The search covers 14 crystals that contain tellurium, with a band gap of 1.13 eV, within 0.06 eV, as the aim. One candidate at a time is calculated with r2SCAN in VASP.

Earlier calculations give the formation energy of each candidate, as listed in the table below.

```
candidate     structure  formation energy (eV/atom)
NaBiTe2            Fdd2                      -0.618
Sc3Ge2BiTe8          Pm                      -0.551
Zn3Cd3Te5S         P3m1                      -0.572
GeSb2Te2S2         Imm2                      -0.066
MgPb2Te2Se       I4/mmm                      -0.678
Mg3Te2Se           P3m1                      -1.174
Cd4HgTe5           Imm2                      -0.488
Zn2TeSe              Pm                      -0.686
Mg3SnTe2S2       P4/mmm                      -0.916
TlAuTe2           I-4m2                      -0.041
BaGa2Te4           Cccm                      -0.950
CuBiTe2            R-3m                      -0.064
GaGeSnSb3Te8         Pm                      -0.051
Sn2TeSe          P4/mmm                      -0.300
```

The choice is guided by earlier results for crystals that contain tellurium, in which the band gap is mostly smaller where the formation energy is higher.

Starting with GeSb2Te2S2, the result is 0.00 eV. Since the result is too low, NaBiTe2 is taken next, with its lower formation energy of -0.618 eV/atom. It gives 1.10 eV. The crystal sought is thus found, its value meeting the target of 1.13 eV within the tolerance.